Among 8 crystals of space group R3m, the search looks for one with a minimum direct gap of 0.5 eV, within 0.1 eV. Each candidate is calculated separately with PBE+D3 in Quantum ESPRESSO.

The table below collects the mean nearest-neighbour distance of all candidates, as obtained in earlier calculations.

```
candidate,mean nearest-neighbour distance (Å)
GaInSe2,2.5748
AlGaSbAs,2.5257
MgZnO2,1.9794
AlInP2,2.4142
Cd2TeSe,2.6952
GaInS2,2.4468
Sb2TeSe2,2.9227
Zn2TeSe,2.4990
```

In crystals of space group R3m, the minimum direct gap is mostly smaller when the mean nearest-neighbour distance is larger, as earlier results show. The search uses this trend to pick candidates. First calculated is MgZnO2. Its minimum direct gap comes out as 1.7 eV. The result lies above the target. Next is AlGaSbAs, whose mean nearest-neighbour distance of 2.5257 Å is larger, and the calculation gives 0.3 eV. Linear estimate from the last two results: a mean nearest-neighbour distance of about 2.4477 Å. Nearest candidate left: GaInS2, with 2.4468 Å, giving 0.9 eV. Drawing a straight line through the last two results places the target near a mean nearest-neighbour distance of 2.4994 Å. Next is Zn2TeSe (2.4990 Å), which gives 0.5 eV. That is within the tolerance, which ends the search with this crystal.